# Finding the biaxial strain in the (10-10) plane that gives GaInAs2 (P3m1) a chosen volume per atom

At what biaxial strain in the (10-10) plane does the volume per atom of GaInAs2 (P3m1) come to 26.22 Å³, within 0.04 Å³? I answered this with PET-MAD-S 1.6 calculations in UPET 0.3.1. Only a fixed set of settings was available for the calculations, namely 0, +0.8, +1.6 and +2.4 %, so the answer has to be one of these.

At +0.8 %, the first calculation gives 25.94 Å³. It is known that stretching a crystal usually gives it more volume. As the result up to this point was too low, this pointed towards +2.4 %, which gave 26.51 Å³. A linear estimate based on the last two runs gives about +1.59 %. The nearest available setting is +1.6 %, and there the result is 26.22 Å³. The result is within the tolerance of the target, so the search finished after three runs.

A summary of each run, in the sequence in which they were made, is given in the table below.

| strain (%) | volume per atom (Å³) |
|---|---|
| 0.8 | 25.94 |
| 2.4 | 26.51 |
| 1.6 | 26.22 |